To find which of 11 sheets that contain chlorine reaches an electron affinity of 3.29 eV within 0.10 eV, the candidates are calculated one by one with HSE03 in VASP 6.6.1. Prior to the calculations reported here, each structure was relaxed with PBEsol.

Earlier calculations give the band gap of each candidate, as listed below.

| candidate | band gap (eV) |
|---|---|
| PbCl2 | 3.8 |
| TiCdBrCl5 | 2.9 |
| TiCdBr5Cl | 2.4 |
| Mg2Zn2Br7Cl | 4.8 |
| MgZnCl4 | 6.0 |
| TiCdBr3Cl3 | 2.6 |
| SnCl2 | 3.0 |
| MnCl2 | 4.2 |
| CoCl2 | 3.6 |
| MgZnBrCl3 | 5.4 |
| ZrHfP2ICl | 1.6 |

For sheets that contain chlorine, earlier results indicate that a larger band gap usually comes with a smaller electron affinity. The search uses this as a guide. First, TiCdBrCl5 is calculated, giving an electron affinity of 5.35 eV. To bring the value down, the next candidate is MgZnCl4, whose band gap is larger at 6.0 eV. The result is 2.71 eV. Linear estimation from the last two results gives a band gap of about 5.3 eV. Of the remaining crystals, MgZnBrCl3, at 5.4 eV, lies nearest, and it yields 2.81 eV. Next comes Mg2Zn2Br7Cl, chosen for its smaller band gap of 4.8 eV because the last result was too low, and it yields 3.05 eV. From a straight line through the last two points, a band gap of about 4.2 eV should meet the target. The nearest candidate left is MnCl2, at 4.2 eV, giving 3.28 eV. Since the result is close enough to the target of 3.29 eV, this is the crystal sought, found after five runs.